The Drude plasma energy of Ca (fcc) as a function of pressure, and where it meets the target

To see at which pressure Ca (fcc) attains a Drude plasma energy of 4.03 eV, within 0.03 eV, we run a sequence of calculations with PBEsol in FLEUR. The calculations are limited to a fixed set of settings, namely 0, 0.5, 1 and 2 GPa, and no values in between are available.

Starting at 2 GPa, we find 3.35 eV. The first run used a setting at one end of the available range, and its value came out too low. Only settings on one side remain, so the next run uses 1 GPa. It gives 3.81 eV. From a linear estimate based on the last two runs, the target should lie near 0.52 GPa. The run at 0.5 GPa, as close as the settings allow, gives 3.98 eV. The last step went the right way but not far enough, so we go on to 0 GPa. This gives 4.11 eV. So the search stops short. The results for 0 GPa and 0.5 GPa, which are adjacent settings, bracket the target of 4.03 eV, but neither is close enough. Of the two, 0.5 GPa comes nearer, at 3.98 eV. Drawing a straight line between them, the target would be reached at about 0.31 GPa.